## Tuning the density of InAg (P3m1) by biaxial strain in the (0001) plane

This search looks for the biaxial strain in the (0001) plane giving InAg (P3m1) a density of 8.357 g/cm³, with a tolerance of 0.009 g/cm³. Each run is a MACE-MPA-0 calculation in MACE. Worth bearing in mind that runs are limited to 0, +0.8, +1.6 and +2.4 %.

A first calculation at 0 % comes out at 8.549 g/cm³. +1.6 % was chosen next because stretching a crystal usually lowers its density and the last value was too high. It comes out at 8.425 g/cm³. The last two runs, joined by a straight line, point to roughly +2.48 %. Running at +2.4 %, the nearest available, gives 8.361 g/cm³. Inside the tolerance, so no further runs are needed. Three runs in all.